It is to be determined at which thickness of a film with (110) faces the mean nearest-neighbour distance of ZnTe (zinc blende) reaches 2.6043 Å, within 0.0004 Å. This is answered by calculations with bond-order in LAMMPS. The available settings are limited to 6.4, 10.7, 15 and 19.3 Å, and no runs are possible at other values.

The initial setting is 6.4 Å, for which the calculation gives 2.5971 Å.
The first run was made at the extreme setting of the range, and the value obtained there was too low. Only settings on one side remain, so 15 Å is run next. It gives 2.6044 Å.
With this result inside the tolerance, the search is complete after two runs.